To find a crystal among 15 crystals of space group Cm that contain sulfur with a minimum direct gap of 0.41 eV (within 0.05 eV), candidates were calculated one after another at the rev-vdW-DF2 level using VASP. The volume per atom of each candidate is known from earlier calculations and is listed in the following table.

| candidate | volume per atom (Å³) |
|---|---|
| Hf2Se3S | 24.16 |
| PtSn2Se5S | 24.78 |
| Al3PSeS2 | 22.91 |
| In5BiS9 | 23.29 |
| WSeS | 19.34 |
| Sb4Te2Se3S | 28.36 |
| In4Se3S | 29.03 |
| W4Se5S3 | 19.66 |
| Ga4Se3S | 24.10 |
| As4Te3S3 | 24.59 |
| W2Te3S | 24.21 |
| Mo2SeS3 | 18.48 |
| Sc4Te3S3 | 25.13 |
| Al4Se3S | 24.24 |
| W2MoS6 | 17.90 |

For crystals of space group Cm that contain sulfur, earlier results indicate that the minimum direct gap is mostly smaller where the volume per atom is larger. We use this to guide the choice. A first calculation for Ga4Se3S gives 0.85 eV. With the result above the target, we turned to Sb4Te2Se3S, whose volume per atom of 28.36 Å³ is larger, and found 0.40 eV. With this result, the search has found the crystal it was looking for, after two runs.